Runs with PET-MAD-S 1.6 in UPET are used to find the share of Cd replaced by Cu at which ZrCdSb2 (P3m1) reaches a lattice parameter a of 4.718 Å. A deviation of up to 0.003 Å is accepted. Calculations can be done for 0, 11.11, 16.67 and 25 % and for no other setting.

A run at 11.11 % comes first. It gives 4.708 Å. The value is below the target. The direction is not yet known, so a second run follows at 0 %. It gives 4.724 Å. The target of 4.718 Å lies between the results for 0 % and 11.11 %. Neither result is within the tolerance. The closer one is 0 %, with 4.724 Å. A straight line between the two results reaches the target at about 4.2 %.